Looking among films that contain tellurium for one with a given ionisation energy

Here the task is to pick, out of 11 films that contain tellurium, one whose ionisation energy is 5.32 eV, within 0.03 eV. Each candidate is run separately with PBE in VASP.

Based on earlier calculations, the candidates have the following band gap:

```
candidate         crystal structure    film  band gap (eV)
Bi2TeO2(101)                 I4/mmm  11.5 Å          0.580
Zn5Te3Se2(11-20)                R3m   4.3 Å          2.329
MgCd4TeS4(100)                I-4m2   4.3 Å          1.587
MgZnCdTe3(11-20)               P3m1   6.8 Å          1.810
MgTe(10-10)                  P6_422   6.5 Å          1.928
Cd5Te4S(11-20)                  R3m   6.9 Å          1.454
In2TeC(11-20)                   R3m   8.0 Å          0.641
HgTe(10-10)                  P3_121   9.6 Å          0.591
Cd3TeSeS(010)                  Imm2   8.9 Å          1.153
GaInTeSe(100)                    C2   4.2 Å          1.295
PbTe(001)                 rock salt  19.7 Å          1.066
```

Going by earlier results for films that contain tellurium, those with a larger band gap mostly have a higher ionisation energy. This guides which one to try. Starting with Bi2TeO2(101), the result is 3.95 eV. With the last result too low, Zn5Te3Se2(11-20) follows (band gap 2.329 eV, which is larger), and it gives 5.56 eV. A straight line through the last two results puts the target at a band gap of about 2.068 eV. Of those left, MgTe(10-10) comes nearest (1.928 eV), and it gives 5.33 eV. It falls within the tolerance, so the crystal has been found.